The question was at which biaxial strain in the (0001) plane the density of Si3Ge4Pb (P3m1) would reach 5.11 g/cm³, within 0.01 g/cm³, and we answered it with MACE-MPA-0 calculations in MACE. Only the settings -4.5, -3, -1.5 and 0 % are admissible for the calculations.

We opened with a run at 0 %. It returned 5.02 g/cm³.

Since stretching a crystal usually lowers its density, and our value was too low, we went to -3 % next. It came out at 5.20 g/cm³.

A straight line through the last two runs reached the target at about -1.5 %. The nearest setting available was -1.5 %, and it gave 5.11 g/cm³.

That fell inside the tolerance, and we were done after three runs.